Which of 15 crystals of four elements has a mean nearest-neighbour distance of 2.1119 Å, within 0.0300 Å? This is answered by calculating the mean nearest-neighbour distance of one candidate at a time, with PBEsol in Quantum ESPRESSO 7.5.

The following table shows the mean atomic mass of all candidates, known in advance.

| candidate | mean atomic mass (u) |
|---|---|
| KLaZr2O6 (P4/mmm) | 45.6 |
| LaYSc2O6 (I-42m) | 41.4 |
| Zr8TeSe3N8 (Imm2) | 60.3 |
| ZnCd7Te4S4 (R3m) | 93.2 |
| Zr2TiNbO8 (C2/m) | 37.6 |
| CaZrAl2O6 (R32) | 28.1 |
| TiTaNbRu3 (P4mm) | 104.2 |
| SrLi3AuSb2 (R3m) | 78.4 |
| K2CdCl2F2 (I4/mmm) | 42.8 |
| WMo2Si2Ge4 (C2/m) | 80.3 |
| LaYTa2O8 (C2) | 59.8 |
| AlGa3As3P (R3m) | 61.5 |
| Ti3MoCN (Imm2) | 44.3 |
| Zr2HfTa2N5 (R-3m) | 79.3 |
| CsLaSn2O6 (I-42m) | 60.5 |

Within crystals of four elements, previous results show a link between the two properties: a higher mean atomic mass mostly means a larger mean nearest-neighbour distance. The next candidate is chosen with this in mind.

The search begins with TiTaNbRu3, which gives 2.6538 Å. To bring the result down, the search picks a crystal with a lower mean atomic mass: Zr8TeSe3N8 (60.3 u). It gives 2.2942 Å. By a linear estimate from the last two results, the target corresponds to a mean atomic mass near 38.0 u. The closest remaining candidate is Zr2TiNbO8 (37.6 u), which yields 2.0186 Å. Drawing a straight line through the last two points gives a mean atomic mass of roughly 45.3 u for the target, and the nearest remaining candidate, KLaZr2O6 (45.6 u), yields 2.2153 Å. A linear estimate from the last two results places the target near a mean atomic mass of 41.4 u. The closest remaining candidate is LaYSc2O6, at 41.4 u. It gives 2.1151 Å. With this result the search is complete. It took five runs in total.